To find the strain along [001] under uniaxial stress at which ThTi2O6 (C2/m) has a volume per atom of 13.243 Å³ within 0.010 Å³, runs at several settings are calculated with SevenNet-l3i5 in SevenNet. Calculations are available only at 0, +1, +2 and +3 %.

A first run at 0 % yields 13.172 Å³. The value found up to this point is too low. Stretching a crystal usually gives it more volume, so the search moves to +2 %, where the result is 13.311 Å³.

By a linear estimate from the last two runs, the target lies at about +1.0 %. The closest setting that can be used is +1 %, and it gives 13.240 Å³. This meets the target of 13.243 Å³ within the tolerance, which ends the search.

For reference, the runs are summarized below in the order in which they were performed.

```
strain (%),volume per atom (Å³)
0,13.172
2,13.311
1,13.240
```